Search over pressure for the wanted lattice parameter a of GaGeBiS4 (I-4m2)

This part of the work searches over pressure for GaGeBiS4 (I-4m2) until its lattice parameter a matches 5.4184 Å to within 0.0020 Å, using PET-OMat-S calculations in UPET. Only 0, 0.5, 1 and 1.5 GPa are open to us as settings for the runs.

Starting from 0.5 GPa, we get 5.4448 Å.

So far the result is too high. Since pressure usually shortens the lattice parameters, we moved to 1.5 GPa next, and that gave 5.4190 Å. This meets the target: 1.5 GPa gives 5.4190 Å, after two runs.